Objective: find the pressure at which the lattice parameter a of VCo2Ge (Heusler) reaches 5.5982 Å, within 0.0050 Å. Method: PBEsol calculations in VASP. Only the settings 0, 4, 8 and 12 GPa can be run.

The first run, at 0 GPa, gives 5.6906 Å. Status: too high. Because pressure usually shortens the lattice parameters, the search moves to 4 GPa, which yields 5.6581 Å.

Drawing a straight line through the last two points puts the target near 11.4 GPa. The run at 12 GPa, the closest available setting, gives 5.5995 Å. This is within tolerance of the target, and the search ends.